One of 9 crystals of space group Fd-3m with a band gap of 1.085 eV, within a tolerance of 0.100 eV, is sought. The candidates are calculated in turn with HSE06, using VASP. The table below lists the known mean atomic mass of each candidate.

```
candidate  mean atomic mass (u)
TiO2                      26.62
SnSe2                     92.22
Ge2Bi2O7                  61.38
Sr2NF                     52.06
Pb2Bi2O7                  85.85
SiO2                      20.03
SnS2                      60.94
Si2Bi2O7                  53.28
Sn2Bi2O7                  69.76
```

The selection makes use of the observation, from earlier results for crystals of space group Fd-3m, that a higher mean atomic mass is mostly accompanied by a smaller band gap. The search begins with SiO2, and its band gap is found to be 7.189 eV. A crystal with a higher mean atomic mass is needed because the last value is too high. The choice falls on SnSe2 (mean atomic mass 92.22 u), which gives 1.139 eV. Since this value lies within the tolerance, the crystal is identified as the one that was sought, two runs having been made in all.